Selection among crystals of space group R-3c by lattice parameter a

Problem: from 13 crystals of space group R-3c, find a crystal with a lattice parameter a of 6.72 Å (tolerance 0.08 Å). The lattice parameter a is computed with PBEsol+D3 in SIESTA 5.4.2 for one candidate at a time. For all candidates the mean atomic mass is known in advance:

```
candidate  mean atomic mass (u)
In2O3                      55.5
CdCO3                      34.5
Lu2S3                      89.2
LaAlS3                     52.4
CaCO3                      20.0
Al2O3                      20.4
MgCO3                      16.9
LaAlSe3                    80.6
LaAlO3                     42.8
LiBiO3                     52.8
BaCO3                      39.5
KBiO3                      59.2
SrCO3                      29.5
```

The choice is guided by a trend seen in earlier results for crystals of space group R-3c: where the mean atomic mass is higher, the lattice parameter a is mostly larger.

1. We start with In2O3, which gives 5.55 Å.
2. The result is below the target. The next candidate should have a higher mean atomic mass, and Lu2S3 (mean atomic mass 89.2 u) gives 6.65 Å.

Its result lies within the tolerance, so this is the crystal that was looked for.